## Tuning the pressure of Rh (Pm-3m) by volume per atom

Which volume per atom gives Rh (Pm-3m) a pressure of −1 GPa within 2 GPa? Calculations with r2SCAN in the unnamed code answer this. Calculations are available only at 14.615, 15.251, 15.856 and 17.792 Å³.

We start at 14.615 Å³ and obtain 20 GPa. Because a smaller volume means a higher pressure, a value that is too high points to 15.251 Å³ as the next setting. That run gives 9 GPa. A straight line through the last two results puts the target near 15.83 Å³. We run the nearest available setting, 15.856 Å³, and get 0 GPa. This meets the target within the tolerance, which ends the search.